Finding the biaxial strain in the (001) plane that gives HfTiO4 (P2_1) a wanted minimum direct gap

The aim is to find the biaxial strain in the (001) plane at which HfTiO4 (P2_1) has a minimum direct gap of 2.675 eV, to within 0.007 eV. Runs are made with PBEsol in Quantum ESPRESSO. Possible runs are restricted to the settings -1.6, -0.8, 0, +0.8 and +1.6 %.

Run 1 is at 0 %. It gives 2.611 eV. The value is below the target. With a single point the direction is not yet known, so we try -0.8 % next and get 2.650 eV. A linear estimate through the two latest runs points to about -1.31 %. Taking the nearest setting, -1.6 %, we obtain 2.680 eV. The result falls within the tolerance. No further runs are needed.